# A crystal with a wanted shear modulus among crystals that contain aluminium

We are given 10 crystals that contain aluminium and need one with a shear modulus of 95.7 GPa, to within 3.0 GPa. Candidates are calculated one by one using SevenNet-l3i5+D3(BJ) in SevenNet 0.13.0. From earlier calculations we already have the volume per atom for every candidate:

| candidate | volume per atom (Å³) |
|---|---|
| AlIn2N3 (Immm) | 11.34 |
| Sc5AlN6 (P2/m) | 10.77 |
| ScAl2GaO6 (P-3m1) | 10.09 |
| AlCuNCl (P3m1) | 13.67 |
| AlGaIn6N8 (Pm) | 14.54 |
| Al2Cd2Se5 (P-3m1) | 24.34 |
| ScAlGa2S6 (R3) | 18.39 |
| La2ScAlO6 (P4/mmm) | 12.06 |
| Al2GaInSbAs3 (Cm) | 25.94 |
| AlSbTeSe2 (R3m) | 24.89 |

Among crystals that contain aluminium, earlier results show that the shear modulus is mostly lower where the volume per atom is larger. This rule guides the search. A first calculation on La2ScAlO6 returns 77.4 GPa. As the value falls short of the target, the next candidate should have a smaller volume per atom. This is ScAl2GaO6, at 10.09 Å³, which gives 96.3 GPa. Here we have found the crystal in question, and no further run is needed.